Finding the biaxial strain in its plane that brings Si3H (single layer) to a chosen ionisation energy

We look for the biaxial strain in its plane that brings the ionisation energy of Si3H (single layer) to 4.536 eV, within 0.020 eV, using r2SCAN calculations in VASP. We take the structures as relaxed with LDA and do not relax them again. We can compute the crystal only at -2, -1, 0, +1 and +2 %.

At -1 %, the calculation returns 4.667 eV. Too high. To find the direction, we add a run at 0 % and obtain 4.772 eV. A linear estimate places the target around -2.2 %. We take the nearest setting, -2 %, and obtain 4.548 eV. That is within the tolerance, so the search stops here.